The aim is to find, among 14 crystals that contain hafnium, one with a formation energy of -0.68 eV/atom, within 0.10 eV/atom. Candidates are calculated one by one with SCAN+rVV10 in VASP. The table lists the known mean atomic mass of each candidate.

| candidate | mean atomic mass (u) |
|---|---|
| HfZnN2 (P3m1) | 68.0 |
| HfZnN2 (I4_1/amd) | 68.0 |
| HfVF6 (Fm-3m) | 42.9 |
| HfCdN2 (P3m1) | 79.7 |
| Hf2CN4 (P-3m1) | 60.7 |
| HfSe2 (Pca2_1) | 112.1 |
| Hf2FeNiO6 (R3) | 56.8 |
| HfCuN2 (P3m1) | 67.5 |
| MgHfN2 (I4_1/amd) | 57.7 |
| Zr2Hf2C3N (R-3m) | 73.7 |
| Hf5NbC3 (P31m) | 113.5 |
| MgHfO3 (R-3) | 50.2 |
| CaHfN2 (I4_1/amd) | 61.6 |
| HfCdO3 (R-3) | 67.8 |

For crystals that contain hafnium, earlier results show mean atomic mass and formation energy mostly rising together. A higher mean atomic mass therefore points to a higher formation energy.

First calculated is MgHfN2: -1.80 eV/atom.

The value falls short of the target, which points to a higher mean atomic mass. HfCdN2, with 79.7 u, gives -1.04 eV/atom.

A higher mean atomic mass should raise the result, so HfSe2 (112.1 u) follows and gives -1.29 eV/atom.

Contrary to the rule, the result for HfSe2 is further from the target. Other factors besides the mean atomic mass play a part, and the search proceeds. Since the result lies below the target, Hf5NbC3 comes next, with a higher mean atomic mass of 113.5 u. Its value is -0.71 eV/atom.

With this result, the crystal sought is found after four runs.